Target: a minimum optical phonon frequency of 139.58 cm⁻¹, within 3.00 cm⁻¹, among 13 crystals that contain iron. Candidates were calculated one by one with MACE-MPA-0 in MACE.

Earlier calculations give the volume per atom of each candidate:

| candidate | volume per atom (Å³) |
|---|---|
| Fe2Co2Ni7Cu (P-4m2) | 11.19 |
| FeCoNi6 (Pmm2) | 11.04 |
| Fe3CoPt (P4mm) | 12.69 |
| Fe3Co2Ni2 (Cm) | 11.49 |
| FeCoIrSi (F-43m) | 12.40 |
| MnFe2Co9 (P4/mmm) | 11.26 |
| FeRuSi4 (R-3m) | 14.19 |
| Fe3Pd5 (Pm) | 14.46 |
| ZnFe2B2 (Cmmm) | 9.12 |
| CrFe2Co2Ni7 (P-4m2) | 11.18 |
| FeNi2Pt (Imma) | 12.60 |
| BaY2FeO6 (R-3) | 15.72 |
| FeCo2Pd3 (Pmm2) | 13.65 |

Earlier results for crystals that contain iron suggest that the minimum optical phonon frequency is mostly lower where the volume per atom is larger, and the search uses this as a guide.

For MnFe2Co9, the first candidate, the minimum optical phonon frequency is 100.41 cm⁻¹.

Below the target, hence a smaller volume per atom: ZnFe2B2, with 9.12 Å³, gives 138.82 cm⁻¹.

So this is the one, and the search is complete after two runs.